The aim is to identify, among 8 crystals that contain niobium, a crystal whose minimum direct gap is 3.982 eV to within 0.100 eV. Candidates are calculated one after another with r2SCAN using VASP. Before the present calculations, each structure was relaxed with PBE.

The mean atomic mass of each candidate is already known and is listed below.

```
candidate  structure  mean atomic mass (u)
Mg4ScNbO8        I-4                  25.9
Li2TaNbO6       Pmm2                  38.4
KNaNb2O6         R3m                  34.4
Ba2ScNbO6      Fm-3m                  50.9
Y2TaNbO8          C2                  48.3
LaNbO4          P2/c                  49.3
YNbSe2O2       P-4m2                  62.0
KNbCu2Se4       Ama2                  71.9
```

The choice of candidate is guided by earlier results for crystals that contain niobium: where the mean atomic mass is higher, the minimum direct gap is mostly smaller.

Li2TaNbO6 is taken first. Its minimum direct gap comes out as 2.484 eV.

This result is too low. A crystal with a lower mean atomic mass is therefore next. This is Mg4ScNbO8, with a mean atomic mass of 25.9 u. It gives 4.051 eV.

This value lies within the tolerance, which identifies the crystal sought. The search stops after two runs.